What biaxial strain in the (001) plane puts the strain normal to the plane of SnPb2SeS2 (Imm2) at 2.34 %? Within 0.20 % is good enough. We try settings one by one with PBEsol in Quantum ESPRESSO. We can't pick any setting we like. We can run at -3, -1.5, +1.5 and +3 %, and only there.

At -1.5 %, the result is 1.17 %. That's our starting point. Right now we are too low. Here is the physics: a crystal that is stretched in a plane usually gets thinner across it. That points to -3 %. The result is 2.39 %. That is within the tolerance. We stop here. Interpolating between runs, exactly 2.34 % would come at roughly -2.94 %.